The question for this entry: at which biaxial strain in the (001) plane does the band gap of SrCaTi2O6 (Amm2) reach 2.56 eV, within 0.01 eV? We answer it with r2SCAN calculations in GPAW. Only -3, -2, -1 and 0 % are available as settings for a run.

A first calculation at 0 % yields 2.54 eV.

With the first run at an end of the range and its value too low, there is just one side left to search. Next in line is −1 %, giving 2.57 eV.

That meets the target of 2.56 eV within the tolerance, so no further runs are needed.